Question: at which biaxial strain in the (0001) plane does the maximum zone-centre phonon frequency without LO shift of Ge3Sn (P-3m1) reach 269.74 cm⁻¹, within 0.90 cm⁻¹? I answer it with PBEsol calculations in the unnamed plane-wave code. I can only run the calculations at 0, +1.5, +3 and +4.5 %.

Starting point: +3 %, giving 259.39 cm⁻¹. The value is below the target, but one point is not enough to know which way to go. At +1.5 % I get 263.85 cm⁻¹. Taking the last two points as a straight line puts the target at roughly −0.5 %, so I go to 0 %, the nearest setting. It gives 269.96 cm⁻¹. Close enough to 269.74 cm⁻¹. I stop the search after three runs.